Finding the biaxial strain in the (001) plane that gives Zn3Hg2Te5 (I-4m2) the mean nearest-neighbour distance I want

To find the biaxial strain in the (001) plane at which Zn3Hg2Te5 (I-4m2) has a mean nearest-neighbour distance of 2.7509 Å (within 0.0020 Å), I ran a series of SevenNet-l3i5 calculations with SevenNet. We can run the calculation at -3, -1.5, 0, +1.5 and +3 % and at no other setting.

The search begins at 0 %, which gives 2.7419 Å.

At this point the result is too low. We know that stretching a crystal usually moves its atoms apart, so the search moves to +1.5 %, and that run gives 2.7521 Å. That is within the tolerance of the target, so the search stops here.